So for Sn4PbSe5 (I4/mmm), we're looking for the biaxial strain in the (001) plane where the volume per atom comes out at 27.941 Å³, within 0.090 Å³. The runs are PBEsol, done in VASP 6.6.1. Runs are possible at -1.2, 0, +1.2 and +2.4 %. That's the full list.

At 0 %, the result is 26.704 Å³. That's our starting point. So far the value is too low. We know that stretching a crystal usually gives it more volume. So the next setting is +1.2 %. It gives 27.296 Å³. The straight line through the last two results reaches the target near +2.5 %. So next is +2.4 %, the closest we have. That gives 27.894 Å³. This one is within the tolerance. So we are finished. It took three runs.